Task: find which of 15 crystals that contain nitrogen has a band gap of 5.96 eV, within 0.20 eV. The band gap is calculated for one candidate at a time with G0W0@PBEsol in VASP. Structure relaxation was done separately, with r2SCAN. The following table gives the mean atomic mass of every candidate, known in advance.

| candidate | structure | mean atomic mass (u) |
|---|---|---|
| Al3B3SbP2N3 | P31m | 28.3 |
| ZrPN3 | Amm2 | 32.8 |
| AlB2N3 | Cmc2_1 | 15.1 |
| YScIn2N4 | Cm | 52.4 |
| Sc2AlIn3N6 | C2/m | 45.4 |
| AlIn3N4 | Pm | 53.4 |
| CaCN2 | R-3m | 20.0 |
| YScInN3 | I4mm | 48.5 |
| ScGaIn2N4 | Cm | 50.0 |
| YN | rock salt | 51.5 |
| Sc3AlInN5 | Cm | 34.7 |
| ScAl2InN4 | P2/m | 33.7 |
| AlN | zinc blende | 20.5 |
| HfPN3 | Amm2 | 50.3 |
| Al5InN6 | P4/mmm | 27.8 |

In earlier results on crystals that contain nitrogen, mean atomic masses and band gaps mostly move in opposite directions, a higher mean atomic mass going with a smaller band gap. The search relies on this. Run 1: ZrPN3, giving 1.71 eV. Since the value is too low, the next candidate is AlB2N3, whose mean atomic mass is lower (15.1 u). Result: 5.96 eV. This crystal is the one sought, and the search ends.